Finding a target longitudinal speed of sound among crystals that contain bismuth

Using MACE-MPA-0 in MACE, we calculate the longitudinal speed of sound of 12 crystals that contain bismuth one by one until a value of 2.7 km/s, within 0.1 km/s, is found.

The table below lists the mean nearest-neighbour distance of each candidate, as known from earlier calculations.

| candidate | mean nearest-neighbour distance (Å) |
|---|---|
| RbLiBi2O6 (R3) | 2.1862 |
| Ba2LaCu2BiO7 (Pmm2) | 2.2410 |
| AlInBi2 (R3m) | 2.8234 |
| Zr5Bi3As (P6_3/mcm) | 2.9005 |
| CoBiSO2 (P4mm) | 2.1252 |
| AgBi2 (Cmcm) | 3.0859 |
| GaAg2BiO4 (P-3m1) | 2.1322 |
| Al3B3Bi2SbAs3 (Cm) | 2.2542 |
| BaAgBi (P6_3/mmc) | 3.1696 |
| AlGaBi2 (Cm) | 2.7693 |
| LuV2BiO8 (I-4) | 1.8624 |
| RbRu2BiO6 (P4/mmm) | 2.1396 |

The search is guided by a trend seen in earlier results for crystals that contain bismuth, namely that those with a larger mean nearest-neighbour distance mostly have a lower longitudinal speed of sound. We begin with AlGaBi2, whose longitudinal speed of sound comes out at 3.2 km/s. To bring the value down, the next candidate is Zr5Bi3As, with a larger mean nearest-neighbour distance, namely 2.9005 Å. Its result is 4.5 km/s. For Zr5Bi3As the value has moved the wrong way, although the mean nearest-neighbour distance suggested otherwise. This is a reminder that the mean nearest-neighbour distance is only a rough guide, and the search continues. To bring the value down, the next candidate is BaAgBi, with a larger mean nearest-neighbour distance, namely 3.1696 Å. Its result is 2.7 km/s. Since the result falls within the tolerance, the search ends with this crystal.